This search covers 14 crystals that contain magnesium. The target is a mean nearest-neighbour distance of 2.225 Å, with a tolerance of 0.040 Å, and I calculate the candidates singly with PET-OMAD-S in UPET. Here is the mean atomic mass of every candidate, known in advance.

```json
[
  {"candidate": "MgGeSb2", "structure": "I-42d", "mean atomic mass (u)": 85.11},
  {"candidate": "Mg3ZnS4", "structure": "Cm", "mean atomic mass (u)": 33.32},
  {"candidate": "MgZnF4", "structure": "Cmmm", "mean atomic mass (u)": 27.61},
  {"candidate": "MgPb2SeS2", "structure": "I4/mmm", "mean atomic mass (u)": 96.97},
  {"candidate": "Mg2TeSe", "structure": "P-4m2", "mean atomic mass (u)": 63.80},
  {"candidate": "CaMgF4", "structure": "P4/mmm", "mean atomic mass (u)": 23.40},
  {"candidate": "MgCdGe2O6", "structure": "Pmn2_1", "mean atomic mass (u)": 37.80},
  {"candidate": "LuMgAlC2", "structure": "P-4m2", "mean atomic mass (u)": 50.06},
  {"candidate": "MgPbS2", "structure": "Pmmn", "mean atomic mass (u)": 73.91},
  {"candidate": "Y3Mg3CuAg2", "structure": "Amm2", "mean atomic mass (u)": 68.77},
  {"candidate": "LaMgAg2", "structure": "Heusler", "mean atomic mass (u)": 94.74},
  {"candidate": "Mg3ZnSe2S2", "structure": "Cmmm", "mean atomic mass (u)": 45.04},
  {"candidate": "Mg3Sn", "structure": "P6_3/mmc", "mean atomic mass (u)": 47.91},
  {"candidate": "MgCdSeS", "structure": "Pmm2", "mean atomic mass (u)": 61.94}
]
```

I used a trend from earlier results for crystals that contain magnesium. Those with a higher mean atomic mass mostly also have a larger mean nearest-neighbour distance.

First I calculated Mg3ZnS4, and the mean nearest-neighbour distance is 2.384 Å. Since the result is too high, I moved to CaMgF4, whose mean atomic mass is lower at 23.40 u. The result is 2.214 Å. With this result, I have found the crystal I was looking for, after two runs.